The question addressed here is which of 10 crystals that contain magnesium reaches a volume per atom of 12.558 Å³, with a tolerance of 0.600 Å³. It is answered by calculating the volume per atom with PBE in CP2K, candidate by candidate. The values of the mean atomic mass, known beforehand for all candidates, are given in the table below.

```
candidate     structure  mean atomic mass (u)
Ba2MgWO6          Fm-3m                  57.9
MgV2O6             C2/m                  24.7
MgHfTiPbO6          R3m                  55.4
Mg3Zn2S5           Immm                  36.4
MgSe        zinc blende                  51.6
MgCd2SnS4          Pmm2                  62.0
MgO            P6_3/mmc                  20.2
MgIn            WC type                  69.6
Ca2MgCuPd          Imm2                  54.9
Mg4SiGe          P4/nmm                  33.0
```

Among crystals that contain magnesium, earlier results indicate that a higher mean atomic mass mostly goes with a larger volume per atom. The choice of candidates follows this trend. Calculated first, MgCd2SnS4 gives a volume per atom of 29.752 Å³. That is too high, so the next candidate has a lower mean atomic mass: MgO (P6_3/mmc), at 20.2 u. It gives 11.741 Å³. Linear estimation from the two latest results points to a mean atomic mass near 22.1 u. The remaining candidate closest to this is MgV2O6 (24.7 u), for which the result is 13.820 Å³. The search ends here without a match. Judging by the results obtained so far and by the rule that guided the search, the crystal sought should have a mean atomic mass between 20.2 u and 24.7 u, yet none of the candidates not yet computed falls within that interval. The closest value found was that of MgO (P6_3/mmc), at 11.741 Å³.